**Finding the biaxial strain in the (001) plane that gives AlIn2SbP2 (I-4m2) the wanted density**

I want to know at which biaxial strain in the (001) plane the density of AlIn2SbP2 (I-4m2) comes to 4.584 g/cm³, within 0.007 g/cm³. To find out, I run PET-MAD-S 1.6 calculations in UPET. The settings at which I am able to carry out runs are -0.75, 0, +0.75 and +1.5 %.

A run at 0 % comes first, and it yields 4.599 g/cm³.

My result is too high at this point. Since stretching a crystal usually lowers its density, the next setting should be +1.5 %. It gives 4.534 g/cm³.

I now know the target lies between the results at 0 % and +1.5 %. Trying +0.75 %, between those two, I get 4.564 g/cm³.

I have to stop here without a setting that works. The target, 4.584 g/cm³, falls between the results for 0 % and +0.75 %, and these are adjacent settings. The nearer result belongs to 0 % (4.599 g/cm³). Linear interpolation gives about +0.32 % for the target.

To close, I list the runs described above in the table below, kept in the order in which I ran them.

\begin{tabular}{lr}
\hline
strain (\%) & density (g/cm³) \\
\hline
0 & 4.599 \\
1.5 & 4.534 \\
0.75 & 4.564 \\
\hline
\end{tabular}